# Searching crystals of four elements for a target net spin moment per atom

This search looks for a net spin moment per atom of 0.402 μB, within 0.010 μB, among 10 crystals of four elements, calculating one candidate at a time with revPBE in Quantum ESPRESSO 7.5. All calculations use structures previously relaxed with PBEsol.

For each candidate, the density of states near the Fermi level from earlier calculations is as follows:

```
candidate,DOS within 0.2 eV of the Fermi level (states/eV per atom)
Cs2MnTlCl6 (Fm-3m),0.221
BaSrRu2O6 (P4/mmm),0.455
Sr2MnFeO6 (P4/mmm),0.207
Cs2MnTlH6 (Fm-3m),0.249
CoPt5Si2Ge (Amm2),0.507
Sr2CrAgO4 (P4/mmm),0.239
Ba2CaOsO6 (Fm-3m),0.461
CoRu5Si2Ge (Amm2),0.815
Sr2MnAlO6 (P4/mmm),0.552
NiCuSn2O6 (R3),0.421
```

Among crystals of four elements, earlier results link a higher density of states near the Fermi level to a smaller net spin moment per atom in most cases. The search uses this.

1. The first candidate is Sr2MnAlO6, with a net spin moment per atom of 0.234 μB.
2. Too low, so the search moves to a lower density of states near the Fermi level and takes NiCuSn2O6 (0.421 states/eV per atom), which yields 0.300 μB.
3. The last two results, joined by a straight line, place the target at a density of states near the Fermi level of about 0.219 states/eV per atom. Cs2MnTlCl6, at 0.221 states/eV per atom, is nearest and gives 0.400 μB.

This crystal fits the target, and no further candidates are needed.